A screen of films with (11-20) faces by surface energy

This part of the data set asks which of 10 films with (11-20) faces has a surface energy of 1.024 J/m², within 0.020 J/m². The surface energy is calculated for one candidate at a time with Stillinger-Weber in LAMMPS 22 Jul 2025. The following table collects the mean nearest-neighbour distance of the candidates, as found in earlier calculations.

```
candidate          crystal structure    film  mean nearest-neighbour distance (Å)
ZnHg2SeS2(11-20)                P3m1   8.3 Å                                2.468
Zn2Cd2HgS5(11-20)                R3m   8.1 Å                                2.427
CdZnS2(11-20)                    R3m   5.9 Å                                2.386
CdS(11-20)                  wurtzite  12.4 Å                                2.526
Cd3Hg2SeS4(11-20)                R3m   8.5 Å                                2.536
Zn4CdSe5(11-20)                  R3m   8.1 Å                                2.467
Zn4Se3S(11-20)                   R3m   9.8 Å                                2.415
CdHg2Se3(11-20)                 P3m1   8.7 Å                                2.626
Cd2HgTe2Se(11-20)               P3m1   9.0 Å                                2.710
Zn3Cd2S5(11-20)                  R3m   7.8 Å                                2.373
```

Among films with (11-20) faces, earlier results suggest that the surface energy mostly falls as the mean nearest-neighbour distance rises. The search uses this to choose the next candidate.

First, CdHg2Se3(11-20) is calculated. Its surface energy is 0.614 J/m².

To bring the result up, the search picks a crystal with a smaller mean nearest-neighbour distance: CdZnS2(11-20) (2.386 Å). It gives 1.019 J/m².

This is the crystal that was looked for, found after two runs.